## Search among crystals of space group I4/mmm that contain oxygen for a target band gap

We have been working through 11 crystals of space group I4/mmm that contain oxygen to find one with a band gap of 1.920 eV, within 0.100 eV, by calculating the band gap of each candidate in turn with vdW-DF-cx in SIESTA. The mean atomic mass of every candidate is already known and is listed in the table below.

```
candidate     mean atomic mass (u)
K4Br2O                          47
Ca2SiO4                         25
Sr2ZnCu2S2O2                    52
Ca2GeO4                         31
Bi2SeO2                        106
Ca4Bi2O                         85
Pb3SeO2                        122
Ba3Mo2O7                        60
Ba3SeO2                         87
Sr2TiO4                         41
Mg3Cd2O5                        38
```

Earlier results for crystals of space group I4/mmm that contain oxygen show that those with a higher mean atomic mass mostly have a smaller band gap, and this was used to guide the choice of candidates.

For Ca4Bi2O, the first candidate, the band gap turned out to be 0.860 eV. This is too low, so we turned next to a crystal with a lower mean atomic mass, namely Ba3Mo2O7, whose mean atomic mass is 60 u. It gave 0.000 eV. The value for Ba3Mo2O7 went the wrong way, contrary to the rule we had assumed, so other influences besides the mean atomic mass must play a part. We kept searching. Since the value lay below the target, the next candidate was Ca2SiO4, which has a lower mean atomic mass of 25 u, and its calculation returned 4.409 eV. A straight line through the last two results puts the target at a mean atomic mass of about 45 u. Of the remaining candidates, K4Br2O comes nearest with 47 u, and it gave 1.132 eV. The last two results, joined by a straight line, suggest a mean atomic mass of about 42 u. The nearest remaining candidate is Sr2TiO4 (41 u), for which we found 2.001 eV. That matches the target of 1.920 eV, and the search was complete.